The question was which of 14 crystals that contain barium has a maximum zone-centre phonon frequency without LO shift of 474.97 cm⁻¹, within 30.00 cm⁻¹. We calculated the maximum zone-centre phonon frequency without LO shift for one candidate at a time with PET-MAD-S 1.6 in UPET.

The volume per atom of each candidate was already known from earlier calculations and is listed below.

| candidate | volume per atom (Å³) |
|---|---|
| BaAlCuH6 (F-43m) | 11.714 |
| Ba2Ag2CS (P-6m2) | 24.144 |
| BaHfBiP (R3m) | 28.724 |
| BaZnGeSb2 (P-6m2) | 32.950 |
| BaSi2 (CdI2 type) | 25.362 |
| Ba2MgWSe6 (Fm-3m) | 26.533 |
| Ba2MgF6 (P-3m1) | 16.542 |
| BaRh2Sb2 (I4/mmm) | 25.233 |
| BaMo3Te3 (P6_3/m) | 26.604 |
| BaNa4N2 (I4_1/amd) | 21.587 |
| BaNaF3 (cubic perovskite) | 14.837 |
| BaCdBiF (P4/nmm) | 26.979 |
| BaSrF4 (Pmn2_1) | 16.380 |
| Ba2Zr2N3F3 (P4mm) | 16.680 |

We used a trend from earlier results for crystals that contain barium: those with a larger volume per atom mostly have a lower maximum zone-centre phonon frequency without LO shift.

The search began with BaSi2. Its maximum zone-centre phonon frequency without LO shift was 415.25 cm⁻¹. Since the result was too low, we chose Ba2Ag2CS, with a smaller volume per atom (24.144 Å³). Its result was 232.78 cm⁻¹. Against the rule of thumb, Ba2Ag2CS took the result further from the target. The volume per atom alone did not decide it, and we continued. Since the result was too low, we chose Ba2Zr2N3F3, with a smaller volume per atom (16.680 Å³). Its result was 852.61 cm⁻¹. From a linear estimate through the last two results, the target lay near a volume per atom of 21.228 Å³. Of the candidates left, BaNa4N2 came closest with 21.587 Å³. It gave 488.54 cm⁻¹. The result was within the tolerance, and the search ended with this crystal.